**Finding a crystal with a chosen elastic constant C11 among crystals of three elements**

The target is an elastic constant C11 of 278.55 GPa, within 10.00 GPa, among 14 crystals of three elements. Calculations with PET-OMat-S in UPET 0.3.1 were done for one candidate at a time. The following table shows the volume per atom of each candidate, which was obtained in earlier calculations.

```
candidate     structure  volume per atom (Å³)
VFeSb      half-Heusler                16.155
CdNiSn2           P-3m1                21.946
Ta5VC4            P-3m1                13.028
ZnPb3S4            R-3m                24.174
Ru4Ge3Sn             R3                15.394
CaMnPb           P4/nmm                26.227
NiCuTe2            R-3m                19.602
VMnC              I-4m2                10.459
YAl3O6               R3                 9.888
Hf5SnN8           F-43m                13.361
NiCuRu4           P-3m1                13.224
PrRu3C2          P6/mmm                13.038
Ge4SeS3           Pm-3m                20.861
ScPtSb     half-Heusler                21.743
```

In earlier results for crystals of three elements, the volume per atom and the elastic constant C11 mostly move in opposite directions, with a larger volume per atom going with a lower elastic constant C11, and this guided the choice.

1. The search started with Ge4SeS3, giving an elastic constant C11 of 147.53 GPa.
2. The value is below the target, so the next candidate has a smaller volume per atom. This is VFeSb (16.155 Å³), which gives 280.75 GPa.

This lies close enough to the target of 278.55 GPa, so the search ended with this crystal after two runs.